The target is a minimum direct gap of 2.801 eV for Ba2YNbO6 (Fm-3m), to within 0.010 eV. Runs with PBEsol in the unnamed code at different values of the strain along [111] under uniaxial stress are used to locate it. The calculations are restricted to the following settings: -4.5, -3, -1.5 and 0 %.

At 0 %, the starting point, the result is 3.049 eV. The starting setting was at one end of the range, and the value it produced is too high. This leaves only settings on one side to try. We therefore continue with -1.5 %, which yields 2.974 eV. A straight line through the last two runs reaches the target at about -5.0 %. The nearest available setting is -4.5 %, which gives 2.802 eV. This lies within the tolerance, which completes the search.